This search concerns PtO2 (Pnnm): which biaxial strain in the (001) plane brings its density to 11.113 g/cm³, within 0.040 g/cm³? Each run is a calculation with PBE in CP2K. Calculations are possible at -2.4, -1.2, 0, +1.2 and +2.4 % and at no other settings.

Starting at −2.4 %, the result is 11.661 g/cm³. As stretching a crystal usually lowers its density, and the present result is too high, the setting −1.2 % lies on the appropriate side. Its run gives 11.472 g/cm³.

A straight line through the last two runs reaches the target at about +1.1 %. The nearest setting available is +1.2 %, which gives 11.108 g/cm³. This is within the tolerance, and the search ends here.